Worked exercise: searching crystals that contain lutetium for a given band gap

Problem: which of 11 crystals that contain lutetium has a band gap of 3.66 eV, within 0.20 eV? We calculate the band gap one candidate at a time, with LAK in VASP. The crystal structures were relaxed beforehand with PBE. We already have the mean atomic mass for each crystal. It is shown in the table.

| candidate | mean atomic mass (u) |
|---|---|
| LuScO3 (C2/m) | 54 |
| LuCo3B2 (P6/mmm) | 62 |
| LuAlO3 (R3c) | 50 |
| LaLu2AlO6 (P3m1) | 61 |
| LuScAsP (I-4m2) | 81 |
| LuNbO4 (P2_1) | 55 |
| LuNbO4 (Cmmm) | 55 |
| La3LuO6 (Cm) | 69 |
| LaLuAl2O6 (R3) | 46 |
| LuAlGa2O6 (R3) | 44 |
| LuGaO3 (I4/mcm) | 59 |

We can use a trend found in earlier results for crystals that contain lutetium. In these crystals, the band gap is mostly smaller where the mean atomic mass is higher. That guides our choice. The search begins with LuCo3B2, which gives 0.00 eV. Too low. Next comes LuAlGa2O6, with a lower mean atomic mass of 44 u. It yields 4.40 eV. A straight line through the last two results puts the target at a mean atomic mass of about 47 u. Of the remaining crystals, LaLuAl2O6 comes nearest, with 46 u. It gives 5.93 eV. The rule of thumb fails for LaLuAl2O6. Its result lies further from the target. The mean atomic mass is only a rough guide, and we continue. We are above the target. We therefore move to a higher mean atomic mass. The candidate LuGaO3 has 59 u and gives 4.46 eV. Too high. Next comes LaLu2AlO6, with a higher mean atomic mass of 61 u. It yields 3.70 eV. This is within the tolerance. So this crystal is the one we were looking for.